Crystals that contain gallium: selection of a crystal with a given mean nearest-neighbour distance

For 13 crystals that contain gallium, the task is to find one whose mean nearest-neighbour distance equals 2.0918 Å within 0.0200 Å, by calculating the mean nearest-neighbour distance of single candidates in SevenNet 0.13.0 with SevenNet-0. The mean atomic mass of each candidate is already known and is listed below.

| candidate | structure | mean atomic mass (u) |
|---|---|---|
| ScAl2GaN4 | P3m1 | 28.1 |
| AlGaO3 | Imma | 28.9 |
| LuYGa2O6 | P4/mmm | 49.9 |
| Ga2InP3 | P3m1 | 57.9 |
| AlGa2P3O12 | C2 | 25.1 |
| Al2GaInN4 | Cm | 36.8 |
| GaAg3O3 | R32 | 63.0 |
| GaAgSeS | I2_12_12_1 | 72.2 |
| GaInAsN | Pmm2 | 68.4 |
| GaIn3Sb4 | Pm-3m | 112.7 |
| Ga2Cu2SeS3 | I4/mmm | 55.2 |
| Ba3TaGa3Si2O14 | P321 | 47.1 |
| GaCd2AgO4 | Aem2 | 58.3 |

In earlier results for crystals that contain gallium, the mean atomic mass and the mean nearest-neighbour distance mostly rise together: a higher mean atomic mass goes with a larger mean nearest-neighbour distance. This trend is used in selecting the next candidate.

A first calculation for GaIn3Sb4 gave a mean nearest-neighbour distance of 3.0346 Å. To bring the value down, the search moved to a lower mean atomic mass: LuYGa2O6, with 49.9 u, gave 2.0672 Å. A straight line through the last two results put the target at a mean atomic mass of about 51.5 u. Of the remaining candidates, Ga2Cu2SeS3 came nearest (55.2 u) and gave 2.4832 Å. The range from 49.9 u to 55.2 u is indicated for the mean atomic mass of the wanted crystal by the results so far and by the rule used to guide the search. No untried candidate is found in that range, so the search is closed without a result. The closest value obtained was that of LuYGa2O6, 2.0672 Å.